# Finding the biaxial strain in the (0001) plane that gives SrCaF4 (R-3m) a target density

We want to find the biaxial strain in the (0001) plane at which SrCaF4 (R-3m) has a density of 3.92 g/cm³, to within 0.01 g/cm³, using PBEsol in GPAW. The calculations can only be carried out at -1.5, 0, +1.5 and +3 %, so the answer has to come from among these settings.

Starting from 0 %, the result is 3.85 g/cm³.

Our current value is too low. Physics points the way here: stretching a crystal usually lowers its density. Following that, we moved to -1.5 % and obtained 3.91 g/cm³. The result is within the tolerance, which completes the search after two runs.